Calculations with LDA in GPAW are used to find which of 9 crystals that contain magnesium reaches a minimum direct gap of 2.195 eV, within 0.090 eV. We go through the candidates one by one. The crystal structures were relaxed beforehand with r2SCAN, a different method from the one used for these values. The mean atomic mass of every candidate is known beforehand and is shown below.

```
candidate             mean atomic mass (u)
MgCdHgTe3 (P3m1)                       120
NaMgSb (P4/nmm)                         56
Li2MgC2O6 (R-3)                         14
Ca2Mg4Bi3As (P3m1)                      88
MgZnSeS (R3m)                           50
MgSnAsP (I2_12_12_1)                    62
Ca2MgTe3 (Cc)                           81
MgVAsO6 (Cm)                            27
Mg3HgSe2S2 (Pmm2)                       62
```

Earlier results for crystals that contain magnesium show that those with a higher mean atomic mass mostly have a smaller minimum direct gap. We use this to guide the choice.

First in line is Ca2Mg4Bi3As. The calculated minimum direct gap is 0.416 eV.

We are below the target, so the next crystal should have a lower mean atomic mass. MgZnSeS fits, with 50 u, and gives 1.724 eV.

A straight line through the last two results puts the target at a mean atomic mass of about 36 u. Of the crystals left, MgVAsO6 comes nearest, with 27 u. It gives 2.145 eV.

This is within the tolerance of the target, so this crystal is the one we were looking for.